Screening crystals of space group C2/m that contain palladium for a target maximum atomic spin moment

Among 9 crystals of space group C2/m that contain palladium, one with a maximum atomic spin moment of 2.110 μB ± 0.080 μB is sought. Each candidate is calculated in turn, using PBEsol in GPAW 26.7.0. The table below lists the density of states near the Fermi level of every candidate, taken from earlier calculations.

| candidate | DOS within 0.2 eV of the Fermi level (states/eV per atom) |
|---|---|
| Co5Pd2 | 1.03 |
| CoPd5 | 1.27 |
| FeCo2Pd2 | 0.95 |
| Ni3Pd | 1.57 |
| Fe2PdPt | 0.82 |
| MnCoPd2 | 0.97 |
| Ni2PdPt | 1.49 |
| CoPd | 1.13 |
| Ni4Pd | 1.63 |

The choice relies on earlier results for crystals of space group C2/m that contain palladium: where the density of states near the Fermi level is higher, the maximum atomic spin moment is mostly smaller.

MnCoPd2 is calculated first: 3.470 μB.

Above target. CoPd5, whose density of states near the Fermi level is higher at 1.27 states/eV per atom, gives 2.134 μB.

This crystal satisfies the search for 2.110 μB. Total: two runs.